**A search through crystals that contain selenium for a wanted longitudinal speed of sound**

In this section I try to find which of 14 crystals that contain selenium has a longitudinal speed of sound of 6.3 km/s to within 0.1 km/s, calculating the longitudinal speed of sound of one candidate after another with PBEsol in VASP 6.6.1.

The following table summarises the volume per atom of each candidate as known from earlier calculations.

| candidate | structure | volume per atom (Å³) |
|---|---|---|
| MgZn2Se2S | I-4m2 | 22.4 |
| ZnPbSe2 | R-3m | 23.0 |
| Be2SeS | I-42d | 15.5 |
| Zn3CdSe2S2 | Cmm2 | 22.1 |
| Ge4TeSe2S | Pmmm | 22.0 |
| LiInSe2 | P-4m2 | 25.6 |
| Mg2SeS | R-3m | 18.8 |
| ThSeO | P4/nmm | 18.6 |
| VSe | WC type | 15.0 |
| SnPb2SeS2 | P-3m1 | 25.9 |
| Ca3VSe4 | Pm-3m | 23.4 |
| RbLuSe2 | R-3m | 28.5 |
| Pb4TeSe2S | P4/mmm | 29.1 |
| Mg4TeSeS2 | P3m1 | 25.9 |

The choice of candidates was guided by earlier results for crystals that contain selenium, which show that those with a larger volume per atom mostly have a lower longitudinal speed of sound.

Starting with ThSeO, the longitudinal speed of sound comes out as 4.8 km/s.

Since the result is too low, I chose a crystal with a smaller volume per atom next, namely VSe (15.0 Å³), and it gives 6.3 km/s.

This meets the target of 6.3 km/s within the tolerance, so the search ends with this crystal after two runs.